# A crystal with a set effective electron mass among crystals of space group I-4

11 crystals of space group I-4 are candidates. Target effective electron mass: 0.200 mₑ, within 0.020 mₑ. Each is calculated in turn with LDA in SIESTA 5.4.2.

The minimum direct gap of each candidate is known from earlier calculations.

```
candidate,minimum direct gap (eV)
CuAg2PS4,1.306
ZrHfGe2O8,4.013
CuAu2PS4,0.628
LiGeBSe4,2.004
HfZn4SiO8,2.750
LiGeBS4,2.661
Zn2SiSnP4,1.429
LiGeBO4,4.970
BaCdW2O8,2.701
Hf2SiGeO8,4.553
LiAl2AgTe4,1.960
```

Earlier results for crystals of space group I-4 show that those with a larger minimum direct gap mostly have a larger effective electron mass. This guides the choice.

Run 1 is CuAu2PS4, with effective electron mass at 0.119 mₑ. The value lies below the target, and a candidate with a larger minimum direct gap is taken: CuAg2PS4 (1.306 eV), which gives 0.196 mₑ. It is within tolerance, so this is the crystal sought.